## Finding the share of B replaced by Ga that gives AlB3N4 (Amm2) a chosen electronic permittivity

The question is which share of B replaced by Ga brings the electronic permittivity of AlB3N4 (Amm2) to 5.006, within 0.080. Calculations with PBEsol in VASP 6.6.1 answer it. Runs are possible only at 0, 33.3, 66.7 and 100 %.

Run one is at 100 %. It gives 5.518.
The first setting lay at the edge of the range. The resulting value was too high. The search could only continue in one direction. It continued with 33.3 %. The value there is 5.159.
A straight line through the last two runs reaches the target near 5 %. The nearest available setting is 0 %. It gives 4.754.
The search ends without a match. The target of 5.006 lies between the results for 0 % and 33.3 %. Both results fall outside the tolerance. 33.3 % comes closest, with 5.159. Linear interpolation puts the target at about 21 %.